**Determination of the biaxial strain in the (001) plane that gives KLaTi2O6 (Amm2) a specified maximum zone-centre phonon frequency without LO shift**

The aim is to determine at which biaxial strain in the (001) plane the maximum zone-centre phonon frequency without LO shift of KLaTi2O6 (Amm2) reaches 713 cm⁻¹, within 3 cm⁻¹. This is addressed with calculations at the PBEsol level in the unnamed code. Calculations are available only at -0.5, 0, +0.5 and +1 %.

Initially, a run is made at +1 %. It returns 704 cm⁻¹.

A value that is too low at the very edge of the range leaves only one direction open. Accordingly, +0.5 % is tried next, with a result of 720 cm⁻¹.

The target of 713 cm⁻¹ lies between the results for +0.5 % and +1 %, which are neighbouring settings, but neither result is within the tolerance. The closer of the two is +0.5 %, with 720 cm⁻¹. Linear interpolation between the two results reaches the target at about +0.72 %.